One at a time, 9 crystals of space group P-6m2 are calculated with PBEsol0 in VASP until one gives a band gap of 0.43 eV within 0.10 eV. Prior to these calculations, the geometries were relaxed using PBEsol.

The table below lists the known mean atomic mass of every candidate.

| candidate | mean atomic mass (u) |
|---|---|
| Sc2GaInO6 | 37.0 |
| CaCdAsCl | 65.7 |
| GaInBi2O6 | 69.8 |
| Sc2CdSnO6 | 41.7 |
| CaCdAsBr | 76.8 |
| CaCdAsI | 88.6 |
| Cs2YAsSe | 101.7 |
| Sc2ZnSnO6 | 37.0 |
| MgSc2SnO6 | 32.9 |

For crystals of space group P-6m2, earlier results show that a higher mean atomic mass mostly goes with a smaller band gap. This trend guides the choice of the next candidate. The first candidate, Sc2CdSnO6, gives a band gap of 0.59 eV. Since the value is too high, CaCdAsCl is tried next, having a higher mean atomic mass of 65.7 u. It yields 1.37 eV. This departure for CaCdAsCl shows that mean atomic mass does not fully determine the outcome. We continue with the remaining candidates. A higher mean atomic mass is needed, and CaCdAsBr (76.8 u) is calculated next, returning 1.10 eV. Next is CaCdAsI, whose mean atomic mass of 88.6 u is higher. Its result is 0.44 eV. This crystal is the one sought, and the search ends after four runs.